**Search over strain along [0001] under uniaxial stress for a target mean nearest-neighbour distance of ScTiC2 (R-3m)**

For ScTiC2 (R-3m), I searched for the strain along [0001] under uniaxial stress that brings the mean nearest-neighbour distance to 2.205 Å ± 0.001 Å. All runs used PBEsol in VASP 6.6.1. Calculations can be carried out at -2, -1, 0, +1 and +2 % and at no other setting.

Starting point: 0 %, result 2.198 Å.

The value so far is too low. Since stretching a crystal usually moves its atoms apart, I moved to +2 %, which gave 2.204 Å. The result lies within the tolerance of the target, so no further runs are needed.